From a set of 9 crystals that contain selenium, a crystal with a density of 4.598 g/cm³, within 0.100 g/cm³, is to be found. For this, SevenNet-l3i5+D3(BJ) calculations in SevenNet 0.13.0 are carried out on one candidate after another.

The table below gives the known mean atomic mass of every candidate.

```
candidate    structure  mean atomic mass (u)
Sb6Te6Se2S          Cm                   112
GaIn5Se4S2          Cm                    85
Zr2Se3S           P3m1                    75
Bi2Sb2Te5Se         Cm                   138
Sn2SeS3           P3m1                    69
Bi4Se5S             Pm                   126
In2SeS           P-6m2                    85
WSeS               R3m                    98
Na3SbSe4         I-43m                    63
```

Earlier results show a trend for crystals that contain selenium: those with a higher mean atomic mass mostly have a higher density. Candidates are chosen with this in mind.

Beginning with Zr2Se3S, the calculation yields a density of 5.203 g/cm³. This is above the target, so a crystal with a lower mean atomic mass is taken next. The choice is Na3SbSe4, whose mean atomic mass is 63 u, and it gives 4.331 g/cm³. The straight line defined by the two most recent results reaches the target at a mean atomic mass near 67 u. Accordingly, Sn2SeS3 is calculated next, its mean atomic mass of 69 u being the closest among those left. The result is 4.787 g/cm³. No remaining candidate has a mean atomic mass in the range indicated by the search, from 63 u to 69 u, and the search is therefore closed. That range follows from the results so far together with the rule applied throughout. Of the crystals computed, Sn2SeS3 came closest, with 4.787 g/cm³.